The aim of this search is to find the biaxial strain in the (0001) plane at which the density of SiO2 (P6_3/mmc) reaches 2.09 g/cm³, within 0.01 g/cm³. The question is answered with non-SCC DFTB calculations in DFTB+. Only the settings -2.4, -1.2, 0, +1.2 and +2.4 % are available for the runs.

The first calculation, at −2.4 %, gives 2.11 g/cm³. Stretching a crystal usually lowers its density, as is known from physics. With the current value too high, this fixes the side on which the next setting lies, and 0 % was therefore run. Its result was 2.05 g/cm³.

By a linear estimate from the two most recent runs, the target lies at about −1.6 %. The calculation at the nearest available setting, −1.2 %, gives 2.08 g/cm³. With this result the target of 2.09 g/cm³ is met within the tolerance, and the search ends.